The goal is to find, among 11 crystals that contain aluminium, one with a band gap of 2.51 eV ± 0.10 eV. Each candidate is calculated with DSH in VASP 6.6.1. All calculations start from structures relaxed with r2SCAN. For all candidates, the mean atomic mass is known in advance:

| candidate | structure | mean atomic mass (u) |
|---|---|---|
| AlP | zinc blende | 29 |
| AlAgO2 | R-3m | 42 |
| AlAgTeSe | I2_12_12_1 | 85 |
| LiAlO2 | P4_12_12 | 16 |
| AlAgSe2 | R-3m | 73 |
| AlAgSe2 | I-42d | 73 |
| AlAgO2 | P6_3/mmc | 42 |
| AlAgSe2 | P6_3/mmc | 73 |
| Al2Ag2TeSe3 | C2 | 79 |
| ScAl3N4 | P3m1 | 23 |
| AlAgS2 | P6_3/mmc | 50 |

The choice of candidate follows a trend seen in earlier results for crystals that contain aluminium: a higher mean atomic mass mostly comes with a smaller band gap.

First, AlAgSe2 (I-42d) is calculated, giving a band gap of 2.88 eV.

Above the target, so the search turns to a higher mean atomic mass. Al2Ag2TeSe3, at 79 u, yields 2.64 eV.

A straight line through the last two results puts the target at a mean atomic mass of about 82 u. Of the remaining candidates, AlAgTeSe comes nearest (85 u) and gives 2.45 eV.

This crystal meets the target of 2.51 eV within tolerance, so the search stops.